At which strain along [010] under uniaxial stress does Ga2O3 (C2/m) reach a band gap of 1.83 eV, to within 0.01 eV? This is settled by LDA calculations run in GPAW 26.7.0. Structures were relaxed beforehand with PBE. We can run at -1, 0, +1 and +2 %, with nothing in between.

First run at 0 %: 1.86 eV. The value lies above the target. Since one run cannot tell which direction helps, a second is made at +1 %, with 1.83 eV. The result at +1 %, 1.83 eV, lies within the tolerance, so the search stops here after two runs.